Target bulk modulus: candidates among crystals that contain scandium

Among 10 crystals that contain scandium, we look for a bulk modulus of 169.4 GPa within 4.0 GPa, calculating one candidate after another with PET-OMat-S in UPET 0.3.1.

For each candidate, the formation energy is known from earlier calculations and is shown below.

| candidate | structure | formation energy (eV/atom) |
|---|---|---|
| YSc2AlN4 | Fmmm | -1.56 |
| Y2Sc5N7 | R-3m | -1.88 |
| MgSc2N | P6_3/mmc | -0.99 |
| Y6ScInN8 | P2/m | -1.54 |
| ScAl3In2N6 | Cm | -0.92 |
| MgSc4ZnSe8 | F-43m | -1.49 |
| ScNbGe2 | Amm2 | -0.41 |
| Y2ScInN4 | C2/m | -1.29 |
| Y4Sc3AlN8 | P2/m | -1.67 |
| Sc2Zr4GaTe2 | Amm2 | -0.63 |

Among crystals that contain scandium, a higher formation energy has mostly gone with a lower bulk modulus in earlier results, and the search uses this as a guide.

First, Sc2Zr4GaTe2: the result is 95.8 GPa.

To raise the value, the next candidate has a lower formation energy. This is MgSc4ZnSe8 at -1.49 eV/atom, giving 58.1 GPa.

Contrary to the rule of thumb, the result for MgSc4ZnSe8 is further from the target. So the formation energy does not fully determine the outcome. The search goes on. To raise the value, the next candidate has a lower formation energy. This is Y2Sc5N7 at -1.88 eV/atom, giving 180.2 GPa.

To bring the value down, the next candidate has a higher formation energy. This is Y4Sc3AlN8 at -1.67 eV/atom, giving 168.4 GPa.

This is within the tolerance, so this crystal is the one sought.